For AlMo3 (Pm-3n), we look for the pressure that gives a lattice parameter a of 4.91 Å, to within 0.01 Å. Each run is a MACE-MPA-0 calculation in MACE 0.3.16. We can carry out runs at 0, 3, 6 and 12 GPa and at no other settings.

Starting at 3 GPa, we find 4.95 Å. So far the value is too high. Physics gives a clear hint here: pressure usually shortens the lattice parameters. Following that hint, we move to 12 GPa and obtain 4.90 Å. The search is finished, since this value is close enough to 4.91 Å. It took two runs. For exactly 4.91 Å, interpolation between the runs suggests a setting of about 10.20 GPa.